# A crystal with a chosen band gap from among crystals that contain tantalum

Which of 14 crystals that contain tantalum has a band gap of 3.490 eV, within 0.200 eV? Calculations with PBE0 in VASP answer this, one candidate at a time. All structures had first been relaxed with PBEsol, and the present calculations were carried out on these relaxed structures. The table below lists the mean atomic mass, already known, for each of the candidates.

| candidate | mean atomic mass (u) |
|---|---|
| TaTe4 (P4/mcc) | 138.3 |
| Rb2TaNbO6 (Fm-3m) | 54.1 |
| CaTa4Sn3O14 (R-3m) | 61.1 |
| TaGaCd2P4 (Pmm2) | 74.9 |
| LiTaO3 (R3c) | 47.2 |
| Sr2TaBiO6 (R-3) | 66.1 |
| LaScTaNbO8 (I-4) | 48.8 |
| Ta2O5 (Pbam) | 63.1 |
| TaNbVSbO10 (Pm) | 43.3 |
| Li2TaNbO6 (C2) | 38.4 |
| TaNbTe8 (P422) | 129.5 |
| TaSbO5 (Pm) | 54.7 |
| TaCu3Se4 (P-43m) | 85.9 |
| ScTa2AlO8 (P2) | 46.8 |

Earlier results for crystals that contain tantalum show that those with a higher mean atomic mass mostly have a smaller band gap. This guides the choice among the candidates.

A first calculation, for TaCu3Se4, gives 3.215 eV. Since the result falls short of the target, we turn to a lower mean atomic mass and take TaGaCd2P4, with 74.9 u, which gives 1.405 eV. That TaGaCd2P4 moves the result away from the target runs against the rule of thumb and indicates that more than the mean atomic mass is involved. The search continues from here. To raise the result, a crystal with a lower mean atomic mass is chosen, namely TaNbVSbO10 at 43.3 u, and it yields 3.375 eV. This is the crystal that was sought, and the search ends here.